The task is to identify which of 9 crystals that contain hafnium has an elastic constant C11 of 145.11 GPa, within 2.00 GPa. The elastic constant C11 is calculated with PBE+D3(BJ) in VASP, one candidate at a time. For each candidate, the formation energy is available from earlier calculations. The values are as follows.

```
candidate  structure  formation energy (eV/atom)
HfSe2      CdI2 type                      -1.338
HfTe2         P6_3mc                      -0.802
Hf3Se5S         P3m1                      -1.395
HfTeS         P6_3mc                      -1.088
HfS2          P6_3mc                      -1.692
Hf3SeS5           R3                      -1.636
ZrHfSe3S        P3m1                      -1.421
Hf3SeS5         P3m1                      -1.635
Hf2Se3S         P3m1                      -1.426
```

The choice of candidates is guided by earlier results for crystals that contain hafnium, in which a higher formation energy mostly accompanies a lower elastic constant C11.

Starting with HfTeS, one obtains an elastic constant C11 of 84.48 GPa.

The value is below the target. A lower formation energy is therefore sought, and HfS2 (-1.692 eV/atom) is calculated next, giving 144.15 GPa.

Accordingly, this is the crystal sought, and the search is concluded.